### Identifying a crystal with a prescribed transverse speed of sound among crystals that contain carbon

Among 10 crystals that contain carbon, one with a transverse speed of sound of 4.3 km/s within 0.1 km/s is sought. Candidates are calculated one after the other with PET-OMAD-S using UPET 0.3.1.

The volume per atom of each candidate is known from earlier calculations and is listed in the following table.

```
candidate  structure  volume per atom (Å³)
HfSi5Ge5C         Cm                 19.97
Ta2Al3C4    P6_3/mmc                 11.03
HfTi2C2N       P-3m1                 10.47
NbWC            P3m1                 13.00
Lu3PbC         Pm-3m                 21.25
Zr3HfC3N         R3m                 12.37
TaGeSnC         P3m1                 17.96
Si8SnC3           Cm                 15.42
Ta2GeC          Immm                 14.63
Zr3HfCN3       Pm-3m                 11.90
```

Among crystals that contain carbon, a larger volume per atom has generally been found to accompany a lower transverse speed of sound in earlier results. The selection of candidates is guided accordingly.

1. As the first candidate, HfTi2C2N is calculated, yielding a transverse speed of sound of 4.6 km/s.
2. Since the result exceeds the target, the next candidate is chosen with a larger volume per atom. This is Zr3HfCN3, with a volume per atom of 11.90 Å³, and its calculation yields 4.1 km/s.
3. A linear estimate from the last two results puts the target near a volume per atom of 11.33 Å³. The closest remaining candidate is Ta2Al3C4 (11.03 Å³), which yields 4.2 km/s.

The deviation from the target lies within the tolerance. This crystal is accordingly the one sought, found after three runs.